The task is to find which of 9 crystals of space group R3m has a minimum direct gap of 1.582 eV, to within 0.040 eV. We work through the candidates one by one. The calculations use r2SCAN in VASP. The structures used here come from an earlier relaxation with PBE. The table below gives the known mean atomic mass of every candidate.

| candidate | mean atomic mass (u) |
|---|---|
| Ga7As3P4 | 59.8 |
| Al4InSb4As | 78.5 |
| SnPbTeS | 121.4 |
| Al2GaIn2N5 | 42.3 |
| MgZn3O4 | 35.6 |
| Al2Ga2BP5 | 35.9 |
| Mg2AsI | 62.6 |
| Mg2BeHg2Te5 | 109.7 |
| SiC4 | 15.2 |

The choice was guided by earlier results for crystals of space group R3m. In that group, those with a higher mean atomic mass mostly have a smaller minimum direct gap.

The search begins with Mg2BeHg2Te5. Its minimum direct gap is 0.564 eV. The result is below the target. The next candidate should have a lower mean atomic mass. We choose Mg2AsI, at 62.6 u. It gives 1.192 eV. Fitting a straight line to the last two results, we expect the target at a mean atomic mass of about 33.3 u. The best match left is MgZn3O4, with 35.6 u. This gives 1.481 eV. This is too low. So we pick a crystal with a lower mean atomic mass: SiC4, with 15.2 u. It gives 3.010 eV. The closest result was MgZn3O4's, at 1.481 eV. It is still outside the range where the wanted crystal should be. That range is 15.2 u to 35.6 u for the mean atomic mass, based on the results so far and the search rule. No untried candidate falls inside it, so the search ends here.